I ran PBEsol in VASP 6.6.1 to find the biaxial strain in the (001) plane at which Ru2Si3 (P-4c2) reaches a density of 6.857 g/cm³. The tolerance was 0.009 g/cm³. The runs are limited to -0.75, 0, +0.75 and +1.5 %.

Starting at 0 %, I got 6.980 g/cm³.

The current value is too high. The relevant fact here is that stretching a crystal usually lowers its density. Following it, the next setting is +0.75 %. That run gives 6.919 g/cm³.

A linear estimate through the last two runs points to about +1.51 %. +1.5 % is the nearest setting available, and it gives 6.858 g/cm³.

This one is within the tolerance. The search is finished.

I have put every run in the table below, in order.

| strain (%) | density (g/cm³) |
|---|---|
| 0 | 6.980 |
| 0.75 | 6.919 |
| 1.5 | 6.858 |